The task is to pick from 9 crystals of space group P-3m1 the one whose effective hole mass is 1.16 mₑ, to within 0.05 mₑ. Each candidate in turn is calculated with PBEsol, using FLEUR. The structures were relaxed beforehand with PBE.

The table below shows the minimum direct gap of each candidate, as found in earlier calculations.

| candidate | minimum direct gap (eV) |
|---|---|
| SrMg2As2 | 1.378 |
| Ca2PbCl6 | 4.045 |
| LuScAl2O6 | 3.992 |
| SrMg2Bi2 | 0.364 |
| ScInCu2O4 | 0.879 |
| SrMg2P2 | 2.073 |
| KNaCl2 | 4.755 |
| LuYAl2O6 | 3.738 |
| SrMg2Sb2 | 1.491 |

Earlier results on crystals of space group P-3m1 show minimum direct gap and effective hole mass rising together in most cases. So a larger minimum direct gap points to a larger effective hole mass.

First comes SrMg2Sb2, with a result of 0.22 mₑ. The value is too low. Next comes LuScAl2O6, whose minimum direct gap is larger, at 3.992 eV. It gives 1.19 mₑ. This crystal fits. No further candidate is needed.